At which biaxial strain in the (100) plane does CoCuAu2 (C2/m) reach a density of 14.97 g/cm³, within 0.03 g/cm³? We answer this with EAM calculations in LAMMPS 22 Jul 2025. Runs can only be done at -1, 0, +1 and +2 %.

Starting at 0 %, the calculation yields 14.91 g/cm³.

So far the result is too low. Given that stretching a crystal usually lowers its density, -1 % is the natural next step, and it gives 15.06 g/cm³.

Since 14.97 g/cm³ falls between the results for the neighbouring settings -1 % and 0 %, and neither is within the tolerance, the search stops here. The nearer result is that of 0 %, 14.91 g/cm³. A straight line between the two reaches the target at roughly -0.4 %.